### Finding a crystal with a chosen estimated Vickers hardness among crystals that contain phosphorus

The estimated Vickers hardness of 10 crystals that contain phosphorus is to be calculated with MACE-MPA-0+D3(BJ) in MACE, one candidate at a time, until one meets 4.5 GPa within 0.1 GPa.

Earlier calculations provide the volume per atom for every candidate, as summarised below.

| candidate | structure | volume per atom (Å³) |
|---|---|---|
| Al6SbAs2P3 | Cm | 22.1 |
| Al2Ga4Sb3P3 | Pmm2 | 24.0 |
| Al3Ga2InAs2P4 | P1 | 21.9 |
| Al8As5P3 | P2 | 21.7 |
| Ga2SbP | Pmc2_1 | 24.2 |
| Al3In3SbAs2P3 | Cm | 25.1 |
| Al2B3PN4 | Imm2 | 8.7 |
| In4Sb3P | P-43m | 32.3 |
| Ga2In4Sb3P3 | Cm | 27.8 |
| AlP | zinc blende | 20.1 |

Since earlier results for crystals that contain phosphorus show a larger volume per atom mostly accompanying a lower estimated Vickers hardness, the search among them relied on this tendency. Starting with Al2B3PN4, the calculated estimated Vickers hardness is 17.6 GPa. Since the result lies above the target, we turn to a crystal with a larger volume per atom, namely Ga2In4Sb3P3 (27.8 Å³), which yields 3.5 GPa. The straight line through the last two points reaches the target at a volume per atom near 26.4 Å³, and Al3In3SbAs2P3, whose volume per atom of 25.1 Å³ is closest among those left, yields 4.5 GPa. This crystal therefore meets the target of 4.5 GPa, which completes the search after three runs.